This search covers 9 crystals that contain silicon. The aim is a band gap of 2.51 eV, within 0.30 eV, calculated with PBE in CP2K 2026.2, one crystal after another. Before these calculations, another method, r2SCAN, relaxes the crystal structures. Known beforehand for all candidates, the mean atomic mass is:

| candidate | structure | mean atomic mass (u) |
|---|---|---|
| Pt2SiGe | Pmma | 122.7 |
| Hf3Si3As8 | C2 | 87.1 |
| Si5Sn3 | P-43m | 62.1 |
| SiO2 | I-42d | 20.0 |
| Ir6Si2Ge | P-6 | 142.5 |
| Zr3HfSi2C2 | Pm | 66.5 |
| ZrTaSi2 | P4/mmm | 82.1 |
| SiCO4 | P2_1 | 17.3 |
| Si2GeSnS8 | P3 | 42.0 |

Within crystals that contain silicon, earlier results show that a higher mean atomic mass mostly means a smaller band gap. The search relies on this rule for these crystals only.

We start with SiO2 and get 6.64 eV. The result lies above the target. Next is Hf3Si3As8, whose mean atomic mass is higher (87.1 u), and it yields 0.00 eV. From the last two results, a straight line places the target at a mean atomic mass of about 61.7 u. Si5Sn3, with 62.1 u, lies closest and yields 0.46 eV. We need a higher value and turn to Si2GeSnS8, with a lower mean atomic mass of 42.0 u. It returns 0.83 eV. The search stops here after four runs. The results so far and the search rule put the wanted mean atomic mass between 20.0 u and 42.0 u, but none of the untried candidates falls in that range. The closest result is 0.83 eV for Si2GeSnS8.